# Matching a wanted band gap within a set of crystals that contain magnesium

We look for a band gap of 3.6 eV, within 0.1 eV, among 10 crystals that contain magnesium. Each candidate is calculated separately. The method is AM05, the program ABINIT 10.8.3. The crystal structures were relaxed beforehand with PBEsol.

The table gives the known mean atomic mass of each candidate.

```
candidate          mean atomic mass (u)
Mg4Se3S (Pm-3m)                   45.77
MgZn2CdSe2S2 (Cm)                 61.19
Mg4HfSiO8 (F-43m)                 30.84
MgZn2CdSeS3 (Cm)                  55.33
MgZnO2 (Pm)                       30.42
Mg2SeS (P4/mmm)                   39.91
MgH2 (rutile)                      8.77
MgSe (rock salt)                  51.64
MgPbSeS (P3m1)                    85.63
MgZn2CdSe3S (Cm)                  67.06
```

The mean atomic mass helps us here. In earlier results for crystals that contain magnesium, crystals with a higher mean atomic mass mostly had a smaller band gap.

Our first choice is MgZn2CdSeS3. The calculated band gap is 1.7 eV.

Too low. We need a lower mean atomic mass, so we take MgH2 (8.77 u). It gives 3.5 eV.

This crystal meets the target of 3.6 eV. The search ends after two runs.